### Ba2ZrPbO6 (P4/mmm): adjusting biaxial strain in the (001) plane to reach a set density

Goal: a density of 7.09 g/cm³ (within 0.02 g/cm³) for Ba2ZrPbO6 (P4/mmm), reached by changing the biaxial strain in the (001) plane. Calculations were done with SevenNet-l3i5 in SevenNet 0.13.0. The possible settings were -1.2, 0, +1.2 and +2.4 %, and runs were restricted to these.

We started at 0 %, which gave 6.98 g/cm³. Because stretching a crystal usually lowers its density and the last result was too low, the next setting followed directly: -1.2 %. Its run gave 7.10 g/cm³. The value was within the tolerance, so we stopped after two runs. An interpolation between the runs gave about -1.10 % as the setting for exactly 7.09 g/cm³.